**Crystals that contain nitrogen: looking for a chosen mean nearest-neighbour distance**

This search covers 10 crystals that contain nitrogen. The goal is a mean nearest-neighbour distance of 1.69 Å within 0.03 Å, and we calculate candidates one at a time using GFN1-xTB in tblite 0.8.0.

For every candidate, the mean atomic mass is known in advance. Here they are:

| candidate | mean atomic mass (u) |
|---|---|
| HfSi4GeN8 (R3m) | 34.0 |
| HfSi4CN8 (Pm) | 29.6 |
| B3P2N (Imm2) | 18.1 |
| YGa3In2N6 (P31m) | 51.0 |
| ScB3N4 (Pm) | 16.7 |
| Ti3V2C2N3 (R3m) | 31.2 |
| Al6GaAs6N (Imm2) | 49.7 |
| GaIn3AsN3 (Pm) | 66.4 |
| Ti8CN7 (Cmmm) | 30.8 |
| GaB5AsN5 (P1) | 22.4 |

Earlier results for crystals that contain nitrogen show that those with a higher mean atomic mass mostly have a larger mean nearest-neighbour distance, which helps choose where to look next.

We start with GaB5AsN5, which gives a mean nearest-neighbour distance of 1.54 Å.

Below the target. Ti3V2C2N3 has a higher mean atomic mass, 31.2 u, and gives 2.03 Å.

Following a straight line through the two latest results, we aim for a mean atomic mass of about 25.1 u. That points to HfSi4CN8 (29.6 u), which gives 1.69 Å.

This crystal meets the requirement, which finishes the search after three runs.